Biaxial strain in the (100) plane required for a given electronic permittivity of ThCN (C2/m)

This search looks for the biaxial strain in the (100) plane that gives ThCN (C2/m) an electronic permittivity of 6.495, allowing 0.008. All runs are done in the unnamed code with r2SCAN. The available settings are restricted to -2, -1, 0, +1 and +2 %.

A first calculation at 0 % gives 6.550. This is above the target. One run does not show which direction lowers the value, so a second run is made at +1 %. It gives 6.538. The last step moved the value in the right direction but not far enough. The next run goes further, to +2 %, and gives 6.497. This meets the target of 6.495 within the tolerance, and the search is complete after three runs.

All runs are collected in the following table in chronological order.

```
strain (%)	electronic relative permittivity
0	6.550
1	6.538
2	6.497
```